# A crystal with the chosen volume per atom among crystals that contain sulfur

This entry searches 11 crystals that contain sulfur for one with a volume per atom of 20.605 Å³, allowing 0.300 Å³. I calculate candidates in turn with r2SCAN+rVV10, using the unnamed plane-wave code. Here is the mean atomic mass of each candidate, known beforehand.

| candidate | structure | mean atomic mass (u) |
|---|---|---|
| Pb3Se2S | Immm | 135 |
| Pt2TeSeS2 | P3m1 | 110 |
| Ge4TeSe2S | Cm | 76 |
| Sn3SeS2 | I4/mmm | 83 |
| ScAgS2 | P3m1 | 54 |
| NbW2MoSe4S4 | P-6m2 | 83 |
| Pb4Te2SeS | P4/mmm | 149 |
| HfSnS4 | P2/m | 71 |
| ZrHfSi2SeS | P4mm | 73 |
| Cd3TeS2 | I4/mmm | 88 |
| ZnPbS2 | P-6m2 | 84 |

For crystals that contain sulfur, those whose mean atomic mass is higher have mostly had a volume per atom that is larger as well, according to earlier results. That guides which candidate comes next. The calculation for Sn3SeS2, the first candidate, gives 25.025 Å³. Since the value is too high, a lower mean atomic mass is needed. HfSnS4 has 71 u and gives 22.918 Å³. A straight line through the last two results puts the target at a mean atomic mass of about 58 u. Of those left, ScAgS2 comes nearest (54 u). It gives 20.592 Å³. At 20.592 Å³, ScAgS2 satisfies the target of 20.605 Å³. In total, three runs were made.